## Searching crystals of three elements for a chosen minimum direct gap

The task: find, among 10 crystals of three elements, a crystal whose minimum direct gap is 0.86 eV, within 0.09 eV. Each candidate gets its own r2SCAN calculation in GPAW 26.7.0. The structures come from an earlier relaxation with r2SCAN+rVV10.

The table lists the mean atomic mass of each candidate, which we already know.

```
candidate	structure	mean atomic mass (u)
B6AsN5	R32	17.48
Ge4TeSe3	P2_1/m	81.88
GaBN2	Aem2	27.14
Pb2SeS	P4/nmm	131.36
Ge2Sb2Se5	P-3m1	87.07
ZnSnO2	P4mm	54.02
Al6AsN5	R32	25.57
ZnPb2H6	P2_1/c	53.98
GaBN2	P-62m	27.14
Pb2TeSe	Pmn2_1	155.24
```

For crystals of three elements, earlier results link a higher mean atomic mass to a smaller minimum direct gap in most cases. We let this steer the search.

First we calculate Pb2TeSe, which gives a minimum direct gap of 0.72 eV.

That is too low, so we turn to a crystal with a lower mean atomic mass: Pb2SeS, with 131.36 u. It gives 0.54 eV.

Pb2SeS goes the wrong way. The rule of thumb fails here, and other factors besides the mean atomic mass matter. We need a higher value, so we choose Ge2Sb2Se5, with a lower mean atomic mass of 87.07 u. Its result is 0.34 eV.

Contrary to the rule of thumb, Ge2Sb2Se5 takes us further from the target. Clearly, the mean atomic mass is not all that counts. Since the value lies below the target, we move to a lower mean atomic mass and take ZnSnO2, at 54.02 u. It yields 2.14 eV.

A straight line through the last two results puts the target at a mean atomic mass of about 77.52 u. Of the candidates left, Ge4TeSe3 comes nearest (81.88 u), and it gives 0.88 eV.

This crystal meets the requirement, and we end the search.